## Which of the crystals that contain oxygen has the wanted density?

Which of 13 crystals that contain oxygen has a density of 9.203 g/cm³, within 0.200 g/cm³? We calculate the density with PBE in VASP, one candidate at a time. Each candidate is listed with its mean atomic mass, which is known beforehand.

```
candidate           mean atomic mass (u)
TiNbV2O8 (Cmmm)                       31
Ba2NbInO6 (P4/mmm)                    58
ScNbSn2O6 (Amm2)                      47
AlTlBi2O6 (P4/mmm)                    75
La3NbO7 (Cmmm)                        57
TiMn2SnO6 (R3)                        37
SrHfRuPbO6 (Pmmm)                     67
Ba3ZrSn2O9 (Cmmm)                     59
Sr2MnSnO6 (P4/mmm)                    44
ScGaCu2O4 (P2/m)                      38
SrCaTi2O6 (Cmcm)                      32
Sc3TaO7 (Cmmm)                        39
ScAlO3 (Cc)                           24
```

Among crystals that contain oxygen, a higher mean atomic mass has mostly gone with a higher density in earlier results. This guides which candidate to try next.

Sc3TaO7 is the first candidate. Its result is 5.354 g/cm³.

The result is too low. Going to a higher mean atomic mass leads us to AlTlBi2O6 (mean atomic mass 75 u), with a result of 9.166 g/cm³.

The result is within the tolerance, so this is the crystal we were looking for.